We searched for the thickness of a hydrogen-capped film with (001) faces that brings the electron affinity of Ge (P4_32_12) to 3.73 eV within 0.03 eV, using r2SCAN in VASP. Prior to these runs, each structure was relaxed with PBE. No setting other than 5.4, 7.2, 9 and 10.7 Å can be run.

The run at 7.2 Å comes first and gives 3.65 eV. This falls short of the target, but a single run cannot show the direction. At 5.4 Å, the second run yields 3.34 eV. Since the last step led away from the target, a run at 10.7 Å on the opposite side follows, yielding 3.85 eV. The target lies between the results at 7.2 Å and 10.7 Å, so the next run is at 9 Å. It gives 3.72 eV. This lies close enough to the target of 3.73 eV, and the search is complete after four runs.